The uniaxial stress of GaTlTeSe (Fmmm) as a function of strain along [100] under uniaxial stress

For GaTlTeSe (Fmmm), we want the strain along [100] under uniaxial stress at which its uniaxial stress equals -1.100 GPa within 0.100 GPa. Runs with PBEsol in GPAW 26.7.0 settle this. Calculations were possible only at -1.6, -0.8, +0.8 and +1.6 %.

Starting with -0.8 %, we get -0.570 GPa.
The value so far is too high. Since more stretching needs more tensile stress, the next setting should lie on the side that corrects this, so we try -1.6 %, which gives -1.149 GPa.
That is close enough to the target of -1.100 GPa, and the search stops after two runs.
To hit -1.100 GPa exactly, interpolation between the runs suggests about -1.532 %.